At which share of In replaced by Ga does the lattice parameter a of KIn3 (Fm-3m) reach 7.6058 Å, within 0.0300 Å? Calculations with PBEsol in Quantum ESPRESSO answer this. The available settings are limited to 0, 33.3, 66.7 and 100 %.

The first run, at 33.3 %, gives 7.4140 Å.

This is below the target. To learn which way to go, a second run is made at 66.7 %. It gives 7.1952 Å.

Joined by a straight line, the last two runs reach the target at about 4 %. So the next run is at 0 %, the nearest setting available. It gives 7.6030 Å.

This is within the tolerance. The search ends.